Of 13 crystals that contain tungsten, which reaches a density of 8.9 g/cm³, within 0.3 g/cm³? Calculations with LDA in VASP answer this, one candidate at a time.

The mean atomic mass of each candidate is already known:

| candidate | structure | mean atomic mass (u) |
|---|---|---|
| WC | zinc blende | 97.9 |
| Ti2NbAl10W3 | P4mm | 63.1 |
| Pt2WMo | P4/mmm | 167.5 |
| CrWMo2N4 | P-3m1 | 60.5 |
| WMo3 | P2/m | 117.9 |
| AlW | Cmme | 105.4 |
| Al5AgWMo | P4/mmm | 65.3 |
| TiNbW2Si4 | Pmm2 | 77.6 |
| TiWO5 | I4mm | 44.5 |
| V2WMoO8 | Cmmm | 42.5 |
| W2Se3S | P3m1 | 106.1 |
| ZrWSi2Ge2 | Amm2 | 79.4 |
| W3MoN4 | P-6m2 | 87.9 |

For crystals that contain tungsten, earlier results link a higher mean atomic mass to a higher density in most cases. The choice follows this rule.

1. The first candidate is Pt2WMo, with a density of 18.8 g/cm³.
2. Too high. Next is a crystal with a lower mean atomic mass: TiNbW2Si4, at 77.6 u. It gives 8.8 g/cm³.

That is close enough to the target, and this crystal is the one looked for.